There are 12 crystals with the half-Heusler structure to choose from. The aim is a maximum zone-centre phonon frequency without LO shift of 292.29 cm⁻¹, within 6.00 cm⁻¹. Candidates are calculated one after the other with r2SCAN in VASP.

Earlier calculations give the bulk modulus of each candidate. The table lists them.

```
candidate  bulk modulus (GPa)
ScPtSb                 124.38
PdPtSi                 203.45
NbFeSb                 179.77
KNaSe                   20.71
PtRhSi                 232.92
LuNiSb                 105.85
ScNiBi                  98.85
ScNiSb                 113.24
HfPdSi                 158.86
ScPdSb                 108.92
YNiBi                   87.10
HfPtSi                 177.12
```

Earlier results for crystals with the half-Heusler structure help here. In them, bulk modulus and maximum zone-centre phonon frequency without LO shift mostly increase together. The choice of candidate follows from this. The first candidate is YNiBi. Its maximum zone-centre phonon frequency without LO shift comes out at 180.77 cm⁻¹. The value lies below the target. So the next candidate should have a higher bulk modulus. We take PdPtSi, whose bulk modulus is 203.45 GPa. The result is 324.95 cm⁻¹. A straight line through the last two results puts the target at a bulk modulus of about 177.09 GPa. Among the remaining candidates, HfPtSi comes nearest, at 177.12 GPa. It gives 261.98 cm⁻¹. A linear estimate from the last two results points to a bulk modulus of about 189.79 GPa. The closest remaining candidate is NbFeSb, with 179.77 GPa. Its result is 266.14 cm⁻¹. The search ends here without a match. The results so far, together with the rule that guided the search, place the wanted bulk modulus between 179.77 GPa and 203.45 GPa. None of the untried candidates has a bulk modulus in that range. The closest result was that of NbFeSb, at 266.14 cm⁻¹.